## Finding the biaxial strain in the (100) plane that gives In2O3 (Pbcn) a chosen minimum direct gap

At what biaxial strain in the (100) plane does the minimum direct gap of In2O3 (Pbcn) come to 0.735 eV, within 0.007 eV? I answered this with vdW-DF-cx calculations in SIESTA. The geometries come from an earlier relaxation with PBE. Because the available runs cover just -1.5, -1, -0.5 and 0 %, the question can only be answered to the resolution of these settings.

A first run was made at -1 %, and the result is 0.783 eV.

Since this is too high and a single run gives no direction, a second run followed at -0.5 %, giving 0.731 eV. As this falls within the tolerance, no further runs were needed.